A wanted volume per atom among crystals of space group R3m

Here, 14 crystals of space group R3m are candidates. One of them should have a volume per atom of 26.37 Å³, within 1.00 Å³. The candidates are calculated one by one with PET-OMat-S, using UPET. The mean atomic mass of each candidate is available beforehand. It is shown here.

```
candidate,mean atomic mass (u)
AlGa6Sb3As4,79.31
MgCdTe2,97.98
AlBP2,24.93
Ge2Sn3Pb9,169.01
Li2Co3NiO8,26.95
ZnAlAsS,49.84
BSbN2,40.15
InAuSb2,138.83
VTlC2,69.84
Fe3PO7,28.23
Fe3Ni3Pt,76.96
AlB4P4N,20.81
Al3In2As5,68.52
ZrHfWMo3,123.57
```

It has been found for crystals of space group R3m that, where the mean atomic mass is higher, the volume per atom is mostly larger as well. This guides the search.

The first candidate is Li2Co3NiO8. Its volume per atom comes out as 9.56 Å³.

This is too low. So a crystal with a higher mean atomic mass is taken next: MgCdTe2, with 97.98 u. It gives 35.43 Å³.

The last two results are joined by a straight line. It meets the target near a mean atomic mass of 73.10 u. So VTlC2 is taken, at 69.84 u, and gives 14.84 Å³.

A linear estimate points to a mean atomic mass of about 85.60 u. Among the remaining crystals, AlGa6Sb3As4 is closest (79.31 u). For it, 26.36 Å³ is found.

The crystal sought has therefore been found.